### Control of the strain normal to the plane of HfCd2 (P6_3/mmc) by biaxial strain in the (0001) plane

Using UPET 0.3.1 with PET-MAD-S 1.6, we search for the biaxial strain in the (0001) plane that brings the strain normal to the plane of HfCd2 (P6_3/mmc) to -0.6 % within 0.1 %. Calculations are available only at -2, -1, +1 and +2 %.

Starting at -1 % gives 0.6 %. The result so far is too high. Given that a crystal that is stretched in a plane usually gets thinner across it, +2 % is run next and yields -1.3 %.

Linear estimation puts the target at about +0.9 %. The nearest setting available is +1 %, giving -0.6 %. This is within tolerance, and the search ends.

Runs are summarized below in the sequence in which they were carried out.

\begin{tabular}{lr}
\hline
strain (\%) & normal strain (\%) \\
\hline
-1 & 0.6 \\
2 & -1.3 \\
1 & -0.6 \\
\hline
\end{tabular}